One candidate at a time, MACE-MPA-0 calculations in MACE give the bulk modulus of 9 crystals that contain phosphorus, until one reaches 194 GPa within 3 GPa.

The volume per atom of each candidate is known from earlier calculations:

\begin{tabular}{lrr}
\hline
candidate & structure & volume per atom (Å³) \\
\hline
TaNbP2O10 & P4mm & 12.505 \\
In3BiAsP & Imm2 & 31.681 \\
SrCd2P2 & P-3m1 & 24.350 \\
InPO4 & Cmmm & 10.296 \\
Al3In3AsP5 & Pmm2 & 23.875 \\
Al5As2P2N & R3m & 19.573 \\
ZrHfCoP & P2\_1/m & 16.294 \\
Al4Ga2SbAs4P & C222 & 23.870 \\
Ga5InAs3P3 & Pm & 23.165 \\
\hline
\end{tabular}

The choice is guided by earlier results for crystals that contain phosphorus: where the volume per atom is larger, the bulk modulus is mostly lower.

In3BiAsP comes first and gives 49 GPa. Since the value falls short of the target, InPO4 follows, with a smaller volume per atom (10.296 Å³) and a result of 193 GPa. This is within tolerance of the target, 194 GPa, so this crystal is the one sought. The search took two runs.